To establish the strain along [001] under uniaxial stress that gives Si5C (I-4m2) a mean nearest-neighbour distance of 2.171 Å, within 0.001 Å, a series of r2SCAN calculations is run in VASP 6.6.1. Calculations are available only at -2, -1, 0, +1 and +2 %.

A first calculation at -2 % yields 2.162 Å.

So far the result is too low. It is known that stretching a crystal usually moves its atoms apart. The search therefore moves to 0 %, and the result there is 2.167 Å.

A straight line through the two most recent results suggests the target near +1.6 %. The closest available setting is at +2 %, and there the value is 2.174 Å.

On a linear estimate from the last two points, the target would be met at about +1.1 %. A run at +1 %, the nearest setting available, gives 2.170 Å.

This lies within the tolerance, and no further runs are required.